Which biaxial strain in the (001) plane gives Si (diamond) a mean nearest-neighbour distance of 2.319 Å, within 0.002 Å? To find out, we ran PBEsol calculations in VASP at several settings. Only the settings -3.6, -2.4, -1.2 and 0 % were available for the runs.

The initial setting is 0 %, and it gives 2.354 Å. Because stretching a crystal usually moves its atoms apart, a result that is too high tells us which side of the range to try next. We therefore choose -2.4 % and obtain 2.331 Å. A straight line through the last two runs reaches the target at about -3.7 %. The nearest available setting is -3.6 %, which gives 2.320 Å. This is within the tolerance, so -3.6 % is the answer, with a value of 2.320 Å.